## Finding a given effective hole mass among crystals of three elements

To find which of 10 crystals of three elements comes within 0.10 mₑ of an effective hole mass of 0.86 mₑ, I ran LDA in GPAW 26.7.0 for one candidate at a time. Structure relaxation was done earlier, with PBEsol.

Previous calculations provide the minimum direct gap for all candidates, as follows:

```
candidate  structure  minimum direct gap (eV)
Sc3InO6           Cm                     3.64
RbK5Cl6         C2/m                     4.77
B4AsP3         I-42m                     1.53
ScAlN2         P-4m2                     2.81
Ga5As3P2        Imm2                     0.84
Ga2HgSe4         I-4                     0.86
Ga4InP5          I-4                     1.44
Al2SeS        Pmn2_1                     1.74
MgAl2O4       spinel                     5.25
YInO3            R3c                     2.71
```

Among crystals of three elements, a larger minimum direct gap has mostly gone with a larger effective hole mass in earlier results. That guided the choice here.

The search begins with Ga4InP5, whose effective hole mass is 0.19 mₑ. Since the value is too low, the next choice is YInO3, whose minimum direct gap is larger at 2.71 eV. The result is 2.01 mₑ. A linear estimate through the last two results puts the minimum direct gap at about 1.91 eV. The nearest remaining crystal, Al2SeS at 1.74 eV, gives 0.84 mₑ. So this crystal is the one that was wanted, and no further candidates need to be checked.